# A survey of mercury vacancies in pursuit of a target defect formation energy

Here, 9 mercury vacancies are candidates for a defect formation energy of 1.70 eV, with a tolerance of 0.03 eV. Their defect formation energies are calculated singly with PBE, run in the unnamed code, until one fits. Previous calculations have established the maximum shift of a host atom of all the candidates, which are summarised in the table below.

```
candidate     crystal structure                                                                 defect  max. shift of a host atom (Å)
Hg4GeSnSe8                   C2                             Hg vacancy (site 3 of 3), cell of 27 atoms                            1.2
Cd2Hg3Te3Se2                 Cm                             Hg vacancy (site 3 of 3), cell of 29 atoms                            0.3
CdHg2Se3                   P3m1                             Hg vacancy (site 1 of 2), cell of 23 atoms                            0.2
Cs2HgPdI6                I4/mmm                                           Hg vacancy, cell of 39 atoms                            0.6
Hg5Te2S3                    R3m                             Hg vacancy (site 5 of 5), cell of 29 atoms                            0.5
Hg2TeS                    P-4m2  Hg vacancy, −0.5% biaxial strain in the (001) plane, cell of 31 atoms                            0.4
MnHg                  CsCl type                                           Hg vacancy, cell of 31 atoms                            0.1
HgS                      P6_3mc                             Hg vacancy (site 3 of 3), cell of 35 atoms                            0.2
Hg6TeSe5                   P3m1                             Hg vacancy (site 5 of 6), cell of 35 atoms                            0.2
```

For mercury vacancies, earlier work suggests a general tendency: where the maximum shift of a host atom is larger, the defect formation energy is mostly lower. The search makes use of this. Calculated first, the Hg vacancy in Hg2TeS has a defect formation energy of 1.47 eV. Since the value is too low, the next candidate should have a smaller maximum shift of a host atom. The Hg vacancy in CdHg2Se3, with 0.2 Å, gives 2.09 eV. A linear estimate from the last two results gives a maximum shift of a host atom of about 0.3 Å. The Hg vacancy in Cd2Hg3Te3Se2 is nearest among those left. Its maximum shift of a host atom is 0.3 Å, and it gives 1.77 eV. The search ends without a candidate to propose. Its guiding rule and the values computed so far narrow the maximum shift of a host atom of the desired crystal to the range from 0.3 Å to 0.4 Å, and no candidate left untried falls inside it. Of the crystals examined, the Hg vacancy in Cd2Hg3Te3Se2 came closest, at 1.77 eV.